### Target mean nearest-neighbour distance for PtTeSe (P3m1): search over number of layers

We search for the number of layers that brings the mean nearest-neighbour distance of PtTeSe (P3m1) to 2.5967 Å, allowing 0.0005 Å, using PBE+D3(BJ) in the unnamed code. The available runs cover 1, 2, 3 and 4 layers and no other settings.

We start at 3 layers and obtain 2.6047 Å.

This is too high, and one run does not show which way to go. A second run at 1 layer gives 2.5969 Å.

That meets the target of 2.5967 Å within the tolerance. The search ends after two runs.